**Screening gallium-doped crystals that contain carbon for a target substitution energy**

Calculations with PET-OMat-S in UPET 0.3.1 are run on one candidate at a time to find which of 13 gallium-doped crystals that contain carbon has a substitution energy of 1.433 eV, within 0.100 eV.

For each candidate, the change in volume per atom from earlier calculations is as follows.

```
candidate  crystal structure                      defect  change in volume (%)
Al6C3N2                 R-3m  Ga-doped, cell of 44 atoms                 0.303
Na2MgC2O6                R-3  Ga-doped, cell of 44 atoms                 4.888
GeSn6C5                 P3m1  Ga-doped, cell of 36 atoms                -1.544
Si2GeC                  P3m1  Ga-doped, cell of 36 atoms                 0.667
MoSiC2                P6_3mc  Ga-doped, cell of 32 atoms                 1.456
SiCO4                 C222_1  Ga-doped, cell of 24 atoms                14.627
Si3GeSnC3               P3m1  Ga-doped, cell of 32 atoms                -0.350
Si5PbC6                   Cm  Ga-doped, cell of 24 atoms                 1.574
Si4GeC3                P-43m  Ga-doped, cell of 32 atoms                 0.890
ZrHfAl4C5                R3m  Ga-doped, cell of 33 atoms                 0.421
Al2TeC                   R3m  Ga-doped, cell of 64 atoms                 0.053
Si3SnC4                P-43m  Ga-doped, cell of 32 atoms                -1.561
Si2Ge2SnC               P3m1  Ga-doped, cell of 24 atoms                -1.933
```

The choice is guided by earlier results for gallium-doped crystals that contain carbon: where the change in volume per atom is larger, the substitution energy is mostly higher too. The first candidate is Ga-doped Si4GeC3, with a substitution energy of 0.777 eV. The last result is too low, so a crystal with a larger change in volume per atom comes next: Ga-doped Na2MgC2O6, at 4.888 %. It gives 2.416 eV. By a linear estimate, the target corresponds to a change in volume per atom of about 2.490 %. Of the remaining candidates, Ga-doped Si5PbC6 is closest at 1.574 %. Its result is 1.559 eV. A linear estimate from the last two results places the target near a change in volume per atom of 1.087 %. The closest remaining candidate is Ga-doped MoSiC2, at 1.456 %, which gives 1.366 eV. This crystal is the one sought, and the search ends.